Using PBEsol in the unnamed code, candidates from 9 crystals of space group Cmc2_1 are calculated one after another to find a volume per atom of 31.7 Å³, within 0.4 Å³. The following table gives the mean atomic mass of each candidate, which is already known.

| candidate | mean atomic mass (u) |
|---|---|
| AlGa2N3 | 34.74 |
| Ga3SbN2 | 59.82 |
| B3Sb2P | 51.15 |
| Ga3AsP2 | 57.67 |
| WMo2N3 | 69.63 |
| Ba2MgAs2 | 89.76 |
| Ga3AsN2 | 52.02 |
| Ga3PN2 | 44.69 |
| Ag5PS4 | 69.86 |

Earlier results for crystals of space group Cmc2_1 show that those with a higher mean atomic mass mostly have a larger volume per atom, and this guides the choice. For Ga3SbN2, the first candidate, the volume per atom comes out as 15.5 Å³. The value lies below the target, so the search turns to a higher mean atomic mass and takes Ba2MgAs2, at 89.76 u. This gives 31.5 Å³. Its value matches the target of 31.7 Å³ within the tolerance, so the search ends here.